## Pressure as a control parameter for the band gap of NbBiO4 (Cmmm)

For NbBiO4 (Cmmm), the pressure required to bring the band gap to 1.963 eV, within 0.020 eV, was established by a series of HSE03 calculations with the unnamed plane-wave code. The crystal structures had been relaxed beforehand with PBEsol. Runs can be performed only at the settings 0, 4, 8, 12 and 16 GPa, and no intermediate values are accessible.

At 4 GPa, a value of 2.066 eV was obtained.

A second run at 0 GPa was made to determine the direction, since the first value was too high. It yielded 2.176 eV.

A straight line through the last two runs reaches the target at about 7.7 GPa. The nearest available setting, 8 GPa, gave 1.961 eV.

With this value, the target is reproduced within the tolerance, and the search was terminated.